## Finding the pressure that gives MgCu2O4 (I4_1/a) a target effective electron mass

At which pressure does the effective electron mass of MgCu2O4 (I4_1/a) come to 2.460 mₑ, within 0.020 mₑ? We answer this with calculations using PBE in VASP 6.6.1. We restrict the calculations to the settings 0, 1.5, 3 and 6 GPa, since the setup admits no others.

Starting at 3 GPa, we find 2.234 mₑ. We are below the target and do not yet know the direction, so we probe 0 GPa. The result is 2.471 mₑ. That meets the tolerance, so no further run is needed. Interpolating between the runs, we place exactly 2.460 mₑ at about 0.14 GPa.